Here we search for one setting. What pressure brings the lattice parameter a of NbCoCu (Imma) to 4.664 Å? We accept any result within 0.004 Å. The runs use MACE 0.3.16 with MACE-MPA-0. We can only run the calculation at a fixed set of settings. These are 0, 3, 6 and 12 GPa.

First try: 0 GPa. This gives 4.703 Å. Physics tells us that pressure usually shortens the lattice parameters. The value is too high, so we step to 3 GPa. The result is 4.684 Å. A linear estimate gives about 6.2 GPa. We pick 6 GPa, the closest available setting. The run gives 4.666 Å. That meets the tolerance. No further runs are needed.